To identify which of 11 crystals of space group Pnma reaches a formation energy of -0.5796 eV/atom within 0.0300 eV/atom, the formation energy is calculated candidate by candidate with PBE as implemented in SIESTA 5.4.2. The volume per atom of each candidate, known from earlier calculations, is listed in the following table.

```
candidate  volume per atom (Å³)
NiSi                     12.267
NbGe2                    17.553
PtGe                     17.067
FeAs                     13.899
TiCoSi                   13.084
MnAs                     15.973
NiGe                     13.843
TiAl                     16.325
VGe2                     15.788
PdGe                     16.842
YScO3                    12.505
```

In earlier results for crystals of space group Pnma, crystals with a larger volume per atom were mostly found to have a higher formation energy, and this was taken into account in choosing the next candidate.

1. The first crystal examined is FeAs, and its formation energy is -0.1131 eV/atom.
2. The result lies above the target. Accordingly, TiCoSi, whose volume per atom of 13.084 Å³ is smaller, is calculated next and gives -0.8107 eV/atom.
3. A straight line through the last two results places the target at a volume per atom of about 13.354 Å³. Of the remaining candidates, NiGe comes nearest (13.843 Å³) and gives -0.2570 eV/atom.

After three runs, the search was concluded without a match. A volume per atom between 13.084 Å³ and 13.843 Å³ is indicated for the sought crystal by the guiding rule and the data collected, but no untried candidate lies within that range. The nearest result was that of TiCoSi, -0.8107 eV/atom.